Candidates: 10 crystals of space group Imm2. Target: an effective hole mass of 0.25 mₑ, within 0.05 mₑ. Method LDA, code CP2K 2026.2, one candidate per run. Before these calculations, all structures were relaxed with r2SCAN. The minimum direct gap of each candidate is known from previous calculations:

\begin{tabular}{lr}
\hline
candidate & minimum direct gap (eV) \\
\hline
YScGaN3 & 1.5 \\
Zn5Te2Se2S & 0.9 \\
Cd5SeS4 & 0.6 \\
MgZn3CdSe5 & 1.0 \\
Mg5SeS4 & 2.6 \\
Al2Ga2InN5 & 1.5 \\
AlGaTeS2 & 2.0 \\
Ga5As3P2 & 0.7 \\
Zn5SeS4 & 1.6 \\
GaBiTeS2 & 1.1 \\
\hline
\end{tabular}

Earlier results for crystals of space group Imm2 show that those with a larger minimum direct gap mostly have a larger effective hole mass. This guides the choice.

The search starts with Zn5SeS4, which gives 0.33 mₑ. Since the value is above the target, a candidate with a smaller minimum direct gap follows: YScGaN3, at 1.5 eV. Result: 0.46 mₑ. The result for YScGaN3 lies further from the target, although the minimum direct gap suggested otherwise. The search continues with this in mind. To bring the value down, GaBiTeS2 is taken next, with a smaller minimum direct gap of 1.1 eV. It gives 1.34 mₑ. Contrary to the rule of thumb, GaBiTeS2 is further from the target than the previous candidate. The minimum direct gap is not the only factor. Since the value is above the target, a candidate with a smaller minimum direct gap follows: Cd5SeS4, at 0.6 eV. Result: 0.21 mₑ. It matches the target of 0.25 mₑ. Search complete after four runs.